A crystal with an effective electron mass of 0.16 mₑ within 0.02 mₑ is sought among 11 crystals that contain indium. The calculations, performed one candidate at a time, employ LDA in VASP 6.6.1.

Previously calculated values of the band gap are available for all candidates and are reported in the table that follows.

```
candidate    structure  band gap (eV)
AlIn5N6           P31m          0.379
YInAg2Te4       P222_1          0.726
ScGa2InO6        P-6m2          1.921
Al2Ga2In3P7        R3m          0.921
AlInO3            C2/m          2.260
Rb2In2Br3F3        R3m          2.236
Sc6GaInN8         Immm          0.456
InB3N4           P-43m          3.412
ScAl4InN6           Cm          2.746
AlInCu2O4         P2/m          1.258
TaNbIn2O8        I-4m2          2.481
```

Within crystals that contain indium, a larger band gap has mostly been found together with a larger effective electron mass in previous results, and this observation informs which candidate is examined next. We begin with InB3N4, for which the effective electron mass comes out as 0.92 mₑ. With the result too high, YInAg2Te4 is selected for its smaller band gap (0.726 eV). Its calculated value is 0.15 mₑ. Its result meets the target of 0.16 mₑ, so this is the crystal that was looked for.